Selecting among crystals of space group C2/m by formation energy

The task is to find a crystal with a formation energy of −1.4301 eV/atom, within 0.0500 eV/atom, among 8 crystals of space group C2/m. Each candidate is calculated separately with PET-OMAD-S in UPET.

The table below lists the mean atomic masses of the candidates, which are already known.

| candidate | mean atomic mass (u) |
|---|---|
| Cd3SnTe2Se2 | 108.6 |
| Ag2BiPS4 | 73.0 |
| ZrHfAu4 | 176.3 |
| Ti4Ta3VC8 | 55.1 |
| LaSc4InN6 | 43.1 |
| Pd2Pt3 | 159.6 |
| Hf2Nb5N7 | 65.7 |
| LaSc6GaN8 | 36.9 |

Among crystals of space group C2/m, a higher mean atomic mass has mostly gone with a higher formation energy in earlier results. The search uses this to choose among the candidates.

Starting with Ag2BiPS4, we obtain −0.1054 eV/atom.

Too high a result points to a crystal with a lower mean atomic mass. The choice is LaSc6GaN8, with 36.9 u. It yields −1.5966 eV/atom.

A straight line through the last two results puts the target at a mean atomic mass of about 40.9 u. Among the remaining candidates, LaSc4InN6 comes nearest with 43.1 u, and it gives −1.4490 eV/atom.

This value is close enough to the target of −1.4301 eV/atom. The search among the crystals ends here.